A target volume per atom for Ni4Si3Ge (Amm2): search over the biaxial strain in the (001) plane

The biaxial strain in the (001) plane is sought at which the volume per atom of Ni4Si3Ge (Amm2) reaches 12.078 Å³, within 0.020 Å³. This is answered by calculations with MACE-MPA-0 in MACE. No settings other than -0.75, 0, +0.75 and +1.5 % can be used for the runs.

First, -0.75 % is tried. It gives 11.828 Å³.

0 % is chosen next. The reason is that the current value is too low and stretching a crystal usually gives it more volume. The run at 0 % gives 11.953 Å³.

From a linear estimate, the target is expected near +0.75 %. So +0.75 % is used, as the closest setting. The result is 12.081 Å³.

The target of 12.078 Å³ is therefore reached within the tolerance. The search stops here.